# A screen of films with (010) faces for a given ionisation energy

This record asks which of 13 films with (010) faces has an ionisation energy of 5.16 eV, to within 0.05 eV. The ionisation energy is calculated for one candidate at a time with PBE in GPAW. The calculations use structures previously relaxed with a different method, PBEsol. For each candidate, the band gap is already known from earlier calculations and is given here.

| candidate | crystal structure | film | band gap (eV) |
|---|---|---|---|
| Cu2BrCl(010) | Pmc2_1 | 19.9 Å | 0.868 |
| Sn2S3(010) | Pnma | 5.7 Å | 1.565 |
| AlGaIn2P4(010) | Cm | 10.0 Å | 1.474 |
| SiO2(010) | Cc | 13.1 Å | 1.725 |
| Al2AsP(010) | Pmc2_1 | 20.4 Å | 1.386 |
| AlIn2Sb2As(010) | Imm2 | 13.3 Å | 0.552 |
| SnS(010) | Pnma | 4.0 Å | 1.245 |
| In4SbAsP2(010) | Cm | 8.6 Å | 1.131 |
| PbF2(010) | Pnma | 3.9 Å | 4.564 |
| TeO2(010) | P2_12_12_1 | 4.9 Å | 2.899 |
| GaAlN2(010) | Pmc2_1 | 10.9 Å | 2.334 |
| Ga2AsP(010) | Cm | 17.6 Å | 1.245 |
| Al2GaAsP2(010) | Imm2 | 11.7 Å | 1.021 |

Earlier work on films with (010) faces suggests that their band gaps and ionisation energies mostly rise together, a larger band gap going with a higher ionisation energy. That guided the selection here.

The first candidate is GaAlN2(010), with an ionisation energy of 5.80 eV.

The value is above the target, so In4SbAsP2(010) is chosen for its smaller band gap of 1.131 eV. Its result is 4.85 eV.

Taking the last two results as points on a straight line places the target at a band gap near 1.524 eV. With 1.565 eV, Sn2S3(010) is the nearest remaining candidate. It gives 5.67 eV.

To bring the value down, a candidate with a smaller band gap is needed. SnS(010), whose band gap is 1.245 eV, gives 5.13 eV.

That matches 5.16 eV closely enough, so the search stops after four runs.